Dependence of the density of Al5CuWMo (P4/mmm) on biaxial strain in the (001) plane

Calculations with SevenNet-0 in SevenNet serve to find the biaxial strain in the (001) plane that brings the density of Al5CuWMo (P4/mmm) to 6.812 g/cm³, to within 0.009 g/cm³. Calculations are available only at -1.6, -0.8, 0, +0.8 and +1.6 %, so the answer must be chosen from these settings.

At 0 %, the starting point, the result is 6.707 g/cm³. Because stretching a crystal usually lowers its density, a value that is too low calls for a move to −0.8 %. That setting gives 6.755 g/cm³.

A straight line through the last two runs reaches the target near −1.75 %. The nearest available setting, −1.6 %, gives 6.806 g/cm³. With this result inside the tolerance, the search stops.